## Finding the strain along [0001] under uniaxial stress at which Sc4AlN5 (R-3m) reaches a target uniaxial stress

The task is to find the strain along [0001] under uniaxial stress at which Sc4AlN5 (R-3m) has a uniaxial stress of −9.72 GPa, to within 1.00 GPa. Calculations with PBEsol, performed in VASP, provide the answer. Calculations can be carried out only at the following settings: -2.4, -1.2, +1.2 and +2.4 %.

Starting at +1.2 %, the value comes out as 5.15 GPa. The value obtained so far is too high. Since more stretching needs more tensile stress, the next run uses −1.2 %, which gives −5.13 GPa.

According to a straight line through the last two points, the target lies at roughly −2.3 %. At −2.4 %, the nearest available setting, the value is −10.20 GPa. Since this is within the tolerance, the search is complete.